Using MACE-MPA-0 in MACE, we look for the pressure that brings the lattice parameter a of TlBiS2 (R-3m) to 4.13 Å, within 0.01 Å. You may choose only among 0, 1, 2 and 4 GPa, since no other settings can be run.

The search begins with a run at 0 GPa, which gives 4.16 Å.

We know that pressure usually shortens the lattice parameters. With the current value too high, this points to 1 GPa as the next setting, which gives 4.13 Å.

Since this is close enough to 4.13 Å, the search is complete.